**A worked search: formation energy across crystals that contain bismuth**

Among 13 crystals that contain bismuth, we look for a formation energy of −0.552 eV/atom. Anything within 0.100 eV/atom will do. The formation energy comes from SevenNet-0 calculations in SevenNet, done for one candidate after another.

Each candidate's volume per atom is known from earlier calculations. The table lists them.

| candidate | structure | volume per atom (Å³) |
|---|---|---|
| KBiO2 | R-3m | 18.028 |
| KSrHfBiO6 | F-43m | 14.632 |
| Y2BiO2 | I4/mmm | 20.815 |
| TaBiO4 | Cmmm | 14.575 |
| TaBiO4 | Pmn2_1 | 14.733 |
| Bi2SeO2 | I4/mmm | 19.082 |
| GaBiO3 | P6_3/mmc | 13.845 |
| BiSbO4 | P2_1/c | 15.294 |
| NaBiSeS | Pmn2_1 | 25.321 |
| LiHf2BiO6 | R3 | 13.179 |
| NaBiO3 | C2/m | 15.795 |
| Bi4AsTe4I | C2/m | 35.792 |
| V4Fe4BiSb3 | P-43m | 16.740 |

For crystals that contain bismuth, past results show a trend. When the volume per atom is larger, the formation energy is mostly higher as well. We let this guide the search. Our first calculation is for Bi4AsTe4I. It gives −0.226 eV/atom. Too high, so the next pick has a smaller volume per atom. That is NaBiSeS, at 25.321 Å³, and it comes out at −0.615 eV/atom. We have found the crystal we were looking for. The search is over.